For AlBiO3 (R3m), we look for the biaxial strain in the (0001) plane that brings the mean nearest-neighbour distance to 1.966 Å, within 0.001 Å. Each run uses LDA in SIESTA. The settings we can actually compute are -2.4, -1.2, 0, +1.2 and +2.4 %, and that is the full list.

Our first try is at 0 %, and it comes out at 1.952 Å. Right now we are too low. Here the physics helps: stretching a crystal usually moves its atoms apart. That points us to +1.2 %, which gives 1.959 Å. The linear estimate from the last two runs puts the target at about +2.4 %. So we go to +2.4 %, the nearest setting we have, which gives 1.966 Å. We now hit 1.966 Å within the tolerance, which finishes the search after three runs.